The aim was to find the share of La replaced by Bi that brings the lattice parameter b of LaInO3 (Pnma) to 8.08 Å, within a tolerance of 0.01 Å, on the basis of PBEsol calculations carried out in VASP. Runs can be carried out only at 0, 25, 50, 75 and 100 %, with no intermediate settings.

Starting at 50 %, we obtain 8.16 Å.

As the value exceeds the target and one run alone gives no indication of direction, we tried 100 % next and obtained 8.09 Å. Since this is within the tolerance, the search is complete after two runs.